# Search over strain along [001] under uniaxial stress for a target volume per atom in TiAl8CuRh2 (Cmmm)

This search fixes the strain along [001] under uniaxial stress for which TiAl8CuRh2 (Cmmm) reaches a volume per atom of 18.1 Å³, give or take 0.1 Å³. Calculations: PBE, VASP 6.6.1. We can run the calculations only at -1.5, 0, +1.5 and +3 %.

We start at −1.5 % and get 17.5 Å³. The value so far is too low. Since stretching a crystal usually gives it more volume, the next run moves to +1.5 %, which gives 17.9 Å³. We fit a straight line to the last two runs, which hits the target near +3.0 %. The run at +3 %, closest to that, gives 18.1 Å³. The result falls within the tolerance, and the search ends.